Which of 8 crystals of space group Pmn2_1 that contain germanium has a density of states near the Fermi level of 0.326 states/eV per atom, within 0.008 states/eV per atom? We calculate the density of states near the Fermi level with LDA in Quantum ESPRESSO, one candidate at a time. PBEsol supplies the relaxed structures on which these calculations rest. We already know the mean atomic mass of every candidate, as the table shows.

\begin{tabular}{lr}
\hline
candidate & mean atomic mass (u) \\
\hline
NiIrSiGe & 88 \\
IrRuSiGe & 99 \\
PdPtGe2 & 112 \\
NiPdGe2 & 78 \\
TiNiGe2 & 63 \\
PdIrSiGe & 100 \\
PtIrSiGe & 122 \\
CoPdGe2 & 78 \\
\hline
\end{tabular}

Earlier results for crystals of space group Pmn2_1 that contain germanium show that those with a higher mean atomic mass mostly have a lower density of states near the Fermi level. We use this to guide the choice.

First we calculate PdPtGe2, which gives a density of states near the Fermi level of 0.284 states/eV per atom. That is too low, so we turn to a crystal with a lower mean atomic mass: IrRuSiGe, with 99 u. It gives 0.321 states/eV per atom. With this crystal the search is complete after two runs, since it is the one we are looking for.